At which biaxial strain in the (001) plane does the mean nearest-neighbour distance of Ag2S (Cmcm) reach 2.410 Å, within 0.001 Å? Calculations with PBEsol in Quantum ESPRESSO 7.5 answer this. Runs are possible at -2.4, -1.6, -0.8 and 0 %, and not at any setting in between.

Starting at 0 %, the calculation gives 2.422 Å.

Here the value is too high, and stretching a crystal usually moves its atoms apart. This points to -1.6 % as the next setting, which yields 2.411 Å. This is close enough to the target to fall within the tolerance, and the search finishes with two runs.